Search over thickness of a film with (10-10) faces for a target electron affinity in ZnSe (wurtzite)

We asked at which thickness of a film with (10-10) faces the electron affinity of ZnSe (wurtzite) reaches 3.614 eV, to within 0.040 eV, and answered this with PBE+D3(BJ) calculations in SIESTA 5.4.2. The setting can take only the values 3.4, 6.9, 10.3 and 13.8 Å, and no other values were available for the calculations.

The search begins at 3.4 Å, with a result of 3.034 eV. Because the first run was made at an extreme setting and its value came out too low, the search can move in one direction only. With 10.3 Å, the result is 3.782 eV. With the target between the values at 3.4 Å and 10.3 Å, the next setting is 6.9 Å, between the two, giving 3.641 eV. This value is close enough to the target of 3.614 eV, and no further runs are needed.